The strain normal to the plane of Fe3Co10Pt (P3m1) should reach -0.64 % within 0.10 %. The biaxial strain in the (0001) plane is varied to find the point. Method: EAM, program: LAMMPS 22 Jul 2025. The choice is limited to -2, -1, +1 and +2 %. Runs at other settings are not possible.

At -1 %, the first calculation gives 0.70 %.

The result is too high. From physics, a crystal that is stretched in a plane usually gets thinner across it. That points to +1 % as the next setting. +1 % gives -0.71 %.

This lies within the tolerance. The search ends.